The question is at which biaxial strain in the (001) plane the volume per atom of ScInSi2O7 (C2) reaches 12.377 Å³, within 0.020 Å³. Calculations with SevenNet-l3i5 in SevenNet answer it. No runs can be made at settings other than -2, -1, 0, +1 and +2 %.

The first setting is 0 %. It yields 12.141 Å³.

Status: the value is too low. Known relation: stretching a crystal usually gives it more volume. Next setting: +1 %. Result: 12.253 Å³.

A linear estimate from the last two runs gives about +2.1 %. The closest setting available is +2 %. The run there gives 12.364 Å³.

This matches the target of 12.377 Å³ closely enough. The search ends.